Goal: one of 12 films that contain rhodium with a work function of 4.594 eV, within 0.060 eV. Candidates are calculated singly with PBE in the unnamed code. From earlier calculations I already have the mean nearest-neighbour distance for every candidate:

```json
[
  {"candidate": "PtRh(101)", "crystal structure": "P4/mmm", "film": "20.3 Å", "mean nearest-neighbour distance (Å)": 2.74},
  {"candidate": "Rh2O3(0001)", "crystal structure": "R-3c", "film": "4.7 Å", "mean nearest-neighbour distance (Å)": 1.95},
  {"candidate": "Rh5Ir(100)", "crystal structure": "C2/m", "film": "13.3 Å", "mean nearest-neighbour distance (Å)": 2.68},
  {"candidate": "Na2LiRh3O6(010)", "crystal structure": "C2/m", "film": "14.1 Å", "mean nearest-neighbour distance (Å)": 2.10},
  {"candidate": "CuPdRh(0001)", "crystal structure": "–", "film": "14 Å, Cu at the surface", "mean nearest-neighbour distance (Å)": 2.65},
  {"candidate": "Pd2Rh(0001)", "crystal structure": "CdI2 type", "film": "6.7 Å", "mean nearest-neighbour distance (Å)": 2.72},
  {"candidate": "Al2CoRh(110)", "crystal structure": "P4/mmm", "film": "8.3 Å", "mean nearest-neighbour distance (Å)": 2.48},
  {"candidate": "Al5Cu3Rh2(010)", "crystal structure": "Cm", "film": "6.1 Å", "mean nearest-neighbour distance (Å)": 2.48},
  {"candidate": "Li2Ga4PtRh(10-10)", "crystal structure": "R-3m", "film": "3.8 Å", "mean nearest-neighbour distance (Å)": 2.54},
  {"candidate": "Co4NiRh2(100)", "crystal structure": "Imm2", "film": "3.9 Å", "mean nearest-neighbour distance (Å)": 2.39},
  {"candidate": "Pd5Rh(10-10)", "crystal structure": "–", "film": "14 Å, Rh at the surface", "mean nearest-neighbour distance (Å)": 2.70},
  {"candidate": "CoRh(10-10)", "crystal structure": "R-3m", "film": "4.6 Å", "mean nearest-neighbour distance (Å)": 2.46}
]
```

The choice follows what earlier results show for films that contain rhodium, namely that the work function tends to rise with the mean nearest-neighbour distance. My first run is for Li2Ga4PtRh(10-10), and the result is 3.649 eV. That is too low, so I take a crystal with a larger mean nearest-neighbour distance next: PtRh(101), whose mean nearest-neighbour distance is 2.74 Å. It gives 5.412 eV. Drawing a straight line through the last two points, I expect the target near a mean nearest-neighbour distance of 2.65 Å. I take CuPdRh(0001), at 2.65 Å the nearest one left, and get 4.625 eV. This crystal meets the target, and I end the search.